Here's the question. At what pressure does the mean nearest-neighbour distance of LiBO2 (P2_1/c) reach 1.5034 Å, within 0.0008 Å? We answer it with PW91 calculations in SIESTA 5.4.2. The choices are 0, 2, 4 and 6 GPa. Those are the only settings we can run.

We start at 0 GPa. That gives 1.5152 Å. Right now we are too high. Here is the physics: pressure usually brings the atoms closer together. That points to 4 GPa. The result is 1.4998 Å. Now we've bracketed it. The answer is somewhere between 0 GPa and 4 GPa. Next run: 2 GPa. Result: 1.5038 Å. That is within the tolerance. We stop here. If we interpolate between the runs, we'd hit exactly 1.5034 Å at about 2.20 GPa.